The goal is to find the biaxial strain in the (110) plane that gives ZnO (zinc blende) a mean nearest-neighbour distance of 1.9925 Å, within 0.0010 Å. Calculations with PET-OMat-S in UPET 0.3.1 are used for this. We were limited to runs at -4.5, -3, -1.5 and 0 %.

The first calculation is at 0 %. The result is 2.0042 Å. So far the result is too high. Since stretching a crystal usually moves its atoms apart, the next setting should be -1.5 %. The run with -1.5 % gives 1.9927 Å. The target of 1.9925 Å is met within the tolerance. The search took two runs.